The target is a Young's modulus of 256.6 GPa, within 7.0 GPa, among 12 crystals of the Cu3Au type that contain palladium. Each candidate's Young's modulus is calculated in turn with PBE in GPAW. Earlier calculations already give the formation energy of every candidate. They are listed below.

```
candidate  formation energy (eV/atom)
Cd3Pd                         -0.2137
PdRu3                          0.2309
Pd3Ge                         -0.3710
VPd3                          -0.2347
Cu3Pd                         -0.1002
PdPt3                         -0.0204
MnPd3                         -0.2118
Pd3Ir                          0.1454
Mg3Pd                         -0.3579
Pd3Ru                          0.2039
Pd3Rh                          0.0746
CoPd3                          0.0518
```

Earlier results for crystals of the Cu3Au type that contain palladium point to a rule that holds for most of them: a higher formation energy goes with a higher Young's modulus. The candidates were picked on that basis. Pd3Rh comes first. The calculation gives 179.0 GPa. Below the target. PdRu3 has a higher formation energy, 0.2309 eV/atom, and gives 398.9 GPa. A straight line through the last two results puts the target at a formation energy of about 0.1298 eV/atom. Of those left, Pd3Ir comes nearest (0.1454 eV/atom), and it gives 223.0 GPa. A linear estimate through the last two results puts the formation energy at about 0.1617 eV/atom. The nearest remaining crystal, Pd3Ru at 0.2039 eV/atom, gives 223.9 GPa. No crystal was found. Given the results so far and the rule that set the order of the search, the window for the formation energy is 0.2039 eV/atom to 0.2309 eV/atom. None of the remaining candidates lies in that window. The closest result: Pd3Ru, with 223.9 GPa.